Here the target is a net spin moment per atom of 0.76 μB, within 0.06 μB. There are 15 crystals that contain platinum to choose from. We work through them one at a time with LDA in SIESTA 5.4.2. Each candidate's volume per atom is already known from earlier work. Here they are.

```
candidate     structure  volume per atom (Å³)
FeNiPt             P3m1                  12.2
MnPtSb     half-Heusler                  19.0
Fe2PdPt            Pmmm                  12.9
CoNiPt2            P3m1                  12.8
CoPdPtW            Pmmm                  13.4
Ni2PdPt             R3m                  12.5
VPt3Se7S           P3m1                  19.6
CoNi2Pt            P2/m                  11.4
NiPd2Pt2             Cm                  13.7
VPt2Te6            C2/m                  24.6
Fe2Ni3Pt3          Pmmm                  12.3
VPtSi      half-Heusler                  15.7
VPt2Se6           P-3m1                  19.7
FeCo2Pt            P2/m                  11.7
TiPtTe4            P2/m                  25.5
```

We use a rule from earlier results for crystals that contain platinum. A larger volume per atom usually comes with a smaller net spin moment per atom. This guides the choice.

CoPdPtW comes first. Its net spin moment per atom is 0.00 μB.

The result is below the target. We move to CoNi2Pt, with a smaller volume per atom of 11.4 Å³. Its result is 0.78 μB.

This crystal meets the target of 0.76 μB. The search is complete.